Target: an elastic constant C13 of 33.35 GPa, within 1.00 GPa. Candidates: 15 crystals of space group I-4m2 that contain tellurium. Method: PET-OMAD-S in UPET 0.3.1, one candidate per run.

From earlier calculations, the candidates have the following formation energies:

| candidate | formation energy (eV/atom) |
|---|---|
| In2CuAsTe2 | -0.21 |
| Zn4BeTe5 | -0.38 |
| KLiMgTe2 | -1.02 |
| Mg5TeSe4 | -1.13 |
| Be2HgTe2Se | -0.33 |
| Cd5Te2SeS2 | -0.49 |
| Cd3TeS2 | -0.52 |
| Sc2SnTe4 | -0.85 |
| KLiCdTe2 | -0.83 |
| KLiZnTe2 | -0.83 |
| Hg3Te2S | -0.13 |
| MgCd2Te3 | -0.53 |
| Cd2HgTe2Se | -0.34 |
| KLiHgTe2 | -0.73 |
| MgZn2Te3 | -0.53 |

In earlier results for crystals of space group I-4m2 that contain tellurium, those with a higher formation energy mostly have a higher elastic constant C13. The choice of candidate follows this trend. The first candidate is KLiMgTe2, with an elastic constant C13 of 9.20 GPa. Too low, so the search moves to a higher formation energy and takes MgCd2Te3 (-0.53 eV/atom), which yields 33.54 GPa. This is the crystal the search was looking for.